Among 8 point defects in crystals that contain sulfur, we look for a maximum gap near the Fermi level of 0.656 eV within 0.010 eV. Candidates are run one after another with PBEsol in VASP.

Below, each candidate is listed with its distance to the site's neighbours from earlier calculations.

```
candidate,crystal structure,defect,mean distance to neighbours (Å)
Mg4TeSeS2,Imma,"P-doped, cell of 32 atoms",2.6603
MgHgS2,R3m,"Al-doped, +1.5% biaxial strain in the (0001) plane, cell of 28 atoms",2.2851
Cd2SeS,P3m1,"Zn-doped, cell of 36 atoms",2.4015
ZnCd3Se2S2,P3m1,"Mg-doped, cell of 32 atoms",2.5431
Al2PbS4,Cccm,"Cd-doped, cell of 28 atoms",2.5162
ScTlS2,P6_3/mmc,"N-doped, cell of 32 atoms",2.0682
Pb2SeS,C2/m,6.25% Al,2.5858
SnS2,I4_1/amd,"As-doped, cell of 24 atoms",2.7163
```

Among point defects in crystals that contain sulfur, a larger distance to the site's neighbours has mostly gone with a smaller maximum gap near the Fermi level in earlier results, and the search uses this as a guide.

For As-doped SnS2, the first candidate, the result is 0.293 eV. With the result too low, we turn to Pb2SeS with 6.25% Al, which has a smaller distance to the site's neighbours (2.5858 Å). Result: 0.471 eV. The linear estimate from the last two results is a distance to the site's neighbours of about 2.4502 Å. Zn-doped Cd2SeS, with 2.4015 Å, is nearest among those left and gives 0.653 eV. Here the search ends, since this is the crystal that was looked for.